# Adjustment of the mean nearest-neighbour distance of ZnCdTeSe (Pmm2) by variation of the biaxial strain in the (001) plane

The question is at which biaxial strain in the (001) plane the mean nearest-neighbour distance of ZnCdTeSe (Pmm2) reaches 2.581 Å, within 0.001 Å. It is answered by PET-MAD-S 1.6 calculations in UPET. Only the settings 0, +1, +2 and +3 % can be used for the runs.

A first run at +3 % gives 2.607 Å. Because stretching a crystal usually moves its atoms apart, a value that is too high indicates on which side the next setting should lie. The setting +2 % was taken and yielded 2.598 Å. From a straight line through the last two results, the target is expected near +0.1 %. The run is made at 0 % and gives 2.582 Å. With this, the target of 2.581 Å is met within the tolerance, and the search is ended.

The runs are summarised below in the order in which they were made.

```
strain (%)  mean nearest-neighbour distance (Å)
3                                         2.607
2                                         2.598
0                                         2.582
```